**Finding a chosen electron affinity among films that contain sulfur**

Here the question is which of 10 films that contain sulfur gives an electron affinity of 3.7 eV. A deviation of 0.1 eV is allowed. The electron affinity is calculated candidate by candidate, using PBEsol in GPAW. We start from known values. Earlier calculations give the band gap of all candidates, listed here.

```
candidate	crystal structure	film	band gap (eV)
TlS(100)	I4/mcm	7.7 Å	1.30
Ge5Te3S2(010)	Cm	8.0 Å	0.70
Zn4SeS3(11-20)	P3m1	9.6 Å	2.32
Cd2SeS(11-20)	R-3m	3.9 Å	0.94
Zn3SeS2(010)	Imm2	17.3 Å	1.88
LiGaS2(100)	Pna2_1	6.5 Å	2.47
Sb4AsPS4(010)	Cm	3.9 Å	1.28
MgZnS2(11-20)	R3m	7.8 Å	2.82
YCuSO(11-20)	R3m	9.5 Å	1.62
Ga2CS(11-20)	R3m	7.0 Å	1.10
```

Among films that contain sulfur, a larger band gap mostly goes with a smaller electron affinity. Earlier results show this. We use it to pick the next candidate.

The first calculation is for Sb4AsPS4(010). It gives an electron affinity of 4.1 eV. The result is above the target. A crystal with a larger band gap is needed. Zn3SeS2(010) has a band gap of 1.88 eV, and it gives 3.9 eV. A linear estimate points to a band gap of roughly 2.48 eV. Of the remaining crystals, LiGaS2(100) is closest, with 2.47 eV. The calculation gives 3.5 eV. Draw a straight line through the last two results. It reaches the target near a band gap of 2.17 eV. The closest remaining candidate is Zn4SeS3(11-20), with 2.32 eV. Its result is 3.7 eV. The value lies within the tolerance. The crystal we wanted has been found.